# Choice of isotropic strain for a target pressure in Rh (fcc)

Problem: at which isotropic strain does the pressure of Rh (fcc) reach 6.5 GPa, within 2.0 GPa? Calculations with PBE in the unnamed code answer this. Only the following settings are available for calculation: -1.48, -0.79, +1.13 and +4.03 %.

The first run, at -1.48 %, gives 12.8 GPa.

The value so far is too high. Since compressing the lattice raises the pressure, the next run uses -0.79 %. It gives 6.4 GPa.

The deviation from the target 6.5 GPa is within the tolerance. The search ends here.